At which biaxial strain in the (0001) plane does the mean nearest-neighbour distance of MoP (WC type) reach 2.4314 Å, within 0.0010 Å? Calculations with PET-MAD-S 1.6 in UPET answer this. Runs can be performed at -3, -2, -1 and 0 % and at no other setting.

The search begins at -1 %, giving 2.4476 Å. Because stretching a crystal usually moves its atoms apart, a value that is too high calls for a move to -2 %. That setting gives 2.4399 Å. By a straight line through the last two results, the target lies at about -3.1 %. Run at the nearest setting, -3 %: 2.4316 Å. The target 2.4314 Å is met within the tolerance, which ends the search after three runs.